Finding the biaxial strain in the (100) plane at which GaCdPd10As2 (Pmmm) reaches a chosen density

For GaCdPd10As2 (Pmmm), the question is what biaxial strain in the (100) plane gives a density of 10.682 g/cm³, within 0.008 g/cm³. Runs at different settings were calculated in VASP with PBEsol. Only a fixed set of settings is available for the runs, namely -1, -0.5, 0, +0.5 and +1 %.

At 0 %, the first calculation gives 10.718 g/cm³. Because stretching a crystal usually lowers its density, and the value at this point is too high, it makes sense to move to +1 %. This run gave 10.638 g/cm³.

Drawing a straight line through the last two results puts the target at about +0.45 %. The closest available setting is +0.5 %, and there the value is 10.678 g/cm³. This is within the tolerance of the target, so the search ends here.